Here we search for the share of Si replaced by Sn at which the distance to the site's neighbours of PtSi (Pnma) equals 2.7977 Å to within 0.0090 Å, using r2SCAN in the unnamed code. Calculations are only available at the following settings: 0, 6.25, 12.5 and 25 %.

The starting point is 12.5 %, with a result of 2.7538 Å. The result is too low, and with just one run the direction is unclear. We therefore try 0 %, which gives 2.6115 Å. This went in the wrong direction, so we switch to 25 % on the other side, which gives 2.7934 Å. That is inside the tolerance for a target of 2.7977 Å, so we stop after three runs.